The density of Pb2TeS (P4/nmm) as a function of pressure

At what pressure does Pb2TeS (P4/nmm) attain a density of 8.339 g/cm³, to within 0.040 g/cm³? Calculations with CHGNet 0.3.0 in the chgnet package are used to answer this. Calculations are available only at the following settings: 0, 1.5, 3 and 4.5 GPa.

The search begins at 0 GPa, where the result is 7.457 g/cm³.
The result up to this point is too low. Given that pressure raises the density, the setting 1.5 GPa is examined next. It gives 7.770 g/cm³.
A linear estimate from the two latest runs gives approximately 4.2 GPa. The nearest available setting is 4.5 GPa, where the result is 8.329 g/cm³.
This agrees with the target of 8.339 g/cm³ within the tolerance, and the search ends after three runs.

The runs described above are listed below in the order in which they were carried out.

| pressure (GPa) | density (g/cm³) |
|---|---|
| 0 | 7.457 |
| 1.5 | 7.770 |
| 4.5 | 8.329 |